Search over strain along [1-100] under uniaxial stress for a wanted volume per atom of Co2NiRuSi8 (R3m)

The question was at which strain along [1-100] under uniaxial stress the volume per atom of Co2NiRuSi8 (R3m) reaches 13.46 Å³, within 0.01 Å³. It was answered by calculations with PBE in Quantum ESPRESSO. The answer has to be looked for among -3, -2, -1 and 0 %, since runs are possible at these settings only.

The search was started at 0 %, where 13.49 Å³ was obtained.

So far the value is too high. The next setting, -1 %, was picked on the side indicated by the fact that stretching a crystal usually gives it more volume, and it gave 13.46 Å³.

The tolerance is met by this value, so the search was concluded.